## Biaxial strain in the (010) plane needed for a chosen density in LuTaO4 (C2/c)

This search finds the biaxial strain in the (010) plane for which the density of LuTaO4 (C2/c) equals 9.89 g/cm³ within 0.01 g/cm³. Calculations: PBE, VASP. Calculations exist for -1.5, -1, -0.5 and 0 % and for no other settings.

First run: 0 %, giving 9.70 g/cm³. The current value is too low, and stretching a crystal usually lowers its density. We therefore try −1 % and get 9.82 g/cm³. From the last two runs, a straight line hits the target at roughly −1.58 %. At −1.5 %, the closest setting, the result is 9.88 g/cm³. This lies within the tolerance of the target. The search took three runs.